This entry determines, by MACE-MPA-0 calculations in MACE, the pressure at which Ga4Sb3As (Cm) attains a mean nearest-neighbour distance of 2.573 Å within 0.002 Å. The available settings are limited to 0, 0.5, 1, 1.5 and 2 GPa. No other settings can be run.

I start at 0 GPa and obtain 2.591 Å. With the value too high at this point, I use the fact that pressure usually brings the atoms closer together. Accordingly I run 0.5 GPa next, which gives 2.582 Å.

Drawing a straight line through the two latest results, I expect the target at roughly 1.00 GPa. The nearest setting I can use is 1 GPa. It gives 2.574 Å. This meets the target of 2.573 Å within the tolerance, so no further run is needed.